**Finding a wanted maximum zone-centre phonon frequency without LO shift among crystals that contain oxygen**

The aim is to find, among 13 crystals that contain oxygen, a crystal whose maximum zone-centre phonon frequency without LO shift is 550.15 cm⁻¹ within 20.00 cm⁻¹. We use PET-OMat-S in UPET and calculate one candidate at a time. The mean nearest-neighbour distance of each candidate is known from previous calculations and is given in the table.

| candidate | structure | mean nearest-neighbour distance (Å) |
|---|---|---|
| NbTeO | Cmmm | 2.3383 |
| Ca2VBO6 | R3 | 1.7115 |
| Li2TaSbO6 | R-3 | 1.9811 |
| BaSc2ZrO6 | P4/mmm | 2.1585 |
| TiSnO4 | Cmmm | 2.0025 |
| CrReW2O12 | Imm2 | 1.8215 |
| AlRu2O4 | spinel | 1.8978 |
| Hf3WO8 | P2/m | 2.0839 |
| LaTiAl2O6 | R32 | 1.9702 |
| SrFe2SnO6 | P4/mmm | 2.1021 |
| NbO2 | rutile | 2.0436 |
| Ba2SnO4 | I4/mmm | 2.2624 |
| HfNbO4 | P2_12_12 | 2.0290 |

The choice is guided by a trend seen in earlier results for crystals that contain oxygen: a larger mean nearest-neighbour distance mostly means a lower maximum zone-centre phonon frequency without LO shift. Our first choice is AlRu2O4, with a result of 645.44 cm⁻¹. This is too high, so we go to a crystal with a larger mean nearest-neighbour distance: TiSnO4, whose mean nearest-neighbour distance is 2.0025 Å. It gives 734.88 cm⁻¹. The result for TiSnO4 moved away from the target, against the rule of thumb. So the mean nearest-neighbour distance is not all that counts. We continue the search. We need a lower value, so we choose BaSc2ZrO6 with its larger mean nearest-neighbour distance of 2.1585 Å. It gives 806.36 cm⁻¹. This goes against the rule of thumb, since BaSc2ZrO6 moved away from the target. The mean nearest-neighbour distance is clearly not the only factor, and the search goes on. We need a lower value, so we choose NbTeO with its larger mean nearest-neighbour distance of 2.3383 Å. It gives 480.42 cm⁻¹. A linear estimate from the last two results places the target near a mean nearest-neighbour distance of 2.2998 Å. The closest remaining candidate is Ba2SnO4, with 2.2624 Å. It gives 555.62 cm⁻¹. This crystal is the one we were looking for.